Adjusting the biaxial strain in the (0001) plane to bring Cr2AlC (P6_3/mmc) to a target strain normal to the plane

At what biaxial strain in the (0001) plane does the strain normal to the plane of Cr2AlC (P6_3/mmc) reach -1.85 %, within 0.20 %? To be settled by CHGNet 0.3.0 calculations in the chgnet package. Only -2, -1, +1 and +2 % can be run, and nothing else is available.

Run 1, at +1 %, gives -0.88 %. +2 % next, because the value is too high and a crystal that is stretched in a plane usually gets thinner across it. Result: -1.83 %. Target reached: +2 % gives -1.83 %. Search finished after two runs.